This search asks at which biaxial strain in the (010) plane TiO2 (Pbca) reaches an in-plane stress of 3.1 GPa, within 0.3 GPa. LAMMPS with Buckingham supplies the values. Only the settings -1.6, -0.8, +0.8 and +1.6 % are available for a run, and the search stays within them.

A first run at −1.6 % returns −3.4 GPa. So far the value is too low. We know that more stretching needs more tensile stress. This points to +0.8 % as the next setting, and it yields 1.5 GPa.

Drawing a straight line through the last two results, we expect the target at about +1.58 %. The closest setting we can use is +1.6 %, which yields 3.1 GPa. With this value inside the tolerance, no further run is needed.